### Identification of a crystal of prescribed effective electron mass among crystals of four elements

For 9 crystals of four elements, the effective electron mass is computed one by one with rVV10 using VASP 6.6.1, until a value of 0.544 mₑ within 0.010 mₑ is found. The calculations were performed on structures previously relaxed at the PBE level. For each candidate, the band gap from earlier calculations is given in the table below.

| candidate | band gap (eV) |
|---|---|
| Sr2SiN2Cl2 (C2/m) | 2.5 |
| ZrCdB2O6 (R-3) | 3.7 |
| Sc3GaIn2N6 (P31m) | 1.4 |
| ZrTiSn2O6 (Pmm2) | 1.6 |
| YScInN3 (Imm2) | 1.2 |
| SiPb2N2Cl2 (C2/m) | 2.4 |
| SiGe2SnO8 (Pm) | 1.4 |
| CsRbLi4Br6 (C2/m) | 3.8 |
| SiGeSn2O8 (P2/m) | 1.1 |

The choice is guided by earlier results for crystals of four elements, in which the effective electron mass is mostly larger where the band gap is larger.

Starting with YScInN3, the result is 0.411 mₑ. As the value lies below the target, SiPb2N2Cl2 is selected, having a larger band gap of 2.4 eV. It gives 0.544 mₑ. The target, 0.544 mₑ, is met by this crystal, which is therefore the one sought.